This search looked for the pressure at which SiO2 (rutile) had a density of 4.048 g/cm³, within 0.005 g/cm³. All runs used rigid-ion Morse in LAMMPS. The available settings were 0, 2.5, 5 and 7.5 GPa, and no runs were made at other values.

A first run was made at 0 GPa. It gave 3.981 g/cm³. So far the value had been too low. It is established that pressure raises the density, so 5 GPa was chosen for the next run, and it gave 4.048 g/cm³. That result was close enough to 4.048 g/cm³, so the search stopped after two runs.